The goal is a crystal with a band gap of 5.458 eV, within 0.100 eV, from a pool of 11 crystals of three elements. Calculations with HSE06@PBE, run in GPAW 26.7.0, check the candidates one by one. The structures themselves come from an earlier relaxation with LDA.

What is known in advance is the mean atomic mass of each candidate, given in the following table.

```
candidate                  mean atomic mass (u)
TaNbO5 (Pmc2_1)                            50.6
Ta2Zn4O9 (P-3c1)                           51.2
GaInN2 (P-4m2)                             53.1
MgZn2Se3 (P3m1)                            65.3
LiNbO3 (R3c)                               29.6
K2TeCl6 (Fm-3m)                            46.5
LaAlO3 (cubic perovskite)                  42.8
HfPbO3 (cubic perovskite)                  86.7
K2PtS2 (Immm)                              67.5
Ga2AsP (P-4m2)                             61.3
SrSnO3 (P4/mbm)                            50.9
```

Among crystals of three elements, a higher mean atomic mass has mostly gone with a smaller band gap in earlier results, and the search uses this to pick candidates.

1. The search starts with K2PtS2, whose band gap turns out to be 2.421 eV.
2. The result is too low. Aiming higher, we pick a candidate with a lower mean atomic mass, namely LiNbO3 with 29.6 u, and obtain 5.485 eV.

This crystal meets the target, and the search stops here.